**Selection among crystals of space group P3m1 by density**

The task is to find, among 12 crystals of space group P3m1, one with a density within 0.20 g/cm³ of 5.57 g/cm³. Each candidate requires a separate PBE calculation in the unnamed plane-wave code. For every candidate the mean atomic mass is available in advance:

| candidate | mean atomic mass (u) |
|---|---|
| ScAl2N3 | 23.49 |
| Mg3CdTe4 | 86.97 |
| ScAl7N8 | 21.62 |
| Hf2AlN3 | 71.00 |
| Be5Te2 | 42.89 |
| Na4BeHg2 | 71.74 |
| LuAg3O3 | 78.08 |
| Cd7S | 102.37 |
| AlGa5As6 | 68.76 |
| Al4N3 | 21.42 |
| Cd3Se2S | 87.87 |
| Ga3AsN2 | 52.02 |

Rule from earlier results, limited to crystals of space group P3m1: a higher mean atomic mass mostly goes with a higher density. This rule guides the choice. The first run, on ScAl7N8, yields 3.24 g/cm³. Since the value lies below the target, Ga3AsN2 is chosen for its higher mean atomic mass of 52.02 u. It yields 5.66 g/cm³. With this result the crystal matches the target of 5.57 g/cm³ within the tolerance, and the search stops.